# Finding a target effective hole mass among single layers

To find which of 11 single layers reaches an effective hole mass of 0.429 mₑ within 0.030 mₑ, the effective hole mass is calculated for one candidate after another with rev-vdW-DF2 in VASP.

The table lists the minimum direct gap of every candidate, taken from earlier calculations.

| candidate | minimum direct gap (eV) |
|---|---|
| WMoTe4 | 1.111 |
| WMoS4 | 1.769 |
| AgBiP2Se6 | 1.441 |
| ZrHf2Se6 | 0.565 |
| WMoSe4 | 1.507 |
| ScGeBiTe4 | 0.919 |
| WS2 | 1.891 |
| InSe | 1.573 |
| InSiTe3 | 0.856 |
| GeTe | 0.914 |
| CdPSe3 | 1.573 |

Among single layers, a larger minimum direct gap mostly goes with a larger effective hole mass, according to earlier results. The search uses this.

The search starts with AgBiP2Se6, which gives 0.938 mₑ.

The value is above the target, so WMoTe4 comes next. Its minimum direct gap, 1.111 eV, is smaller, and its result is 0.553 mₑ.

Joining the last two results by a straight line, the target corresponds to a minimum direct gap near 1.005 eV. Next is ScGeBiTe4, at 0.919 eV, giving 0.410 mₑ.

This crystal meets the criterion, so no further candidates are checked.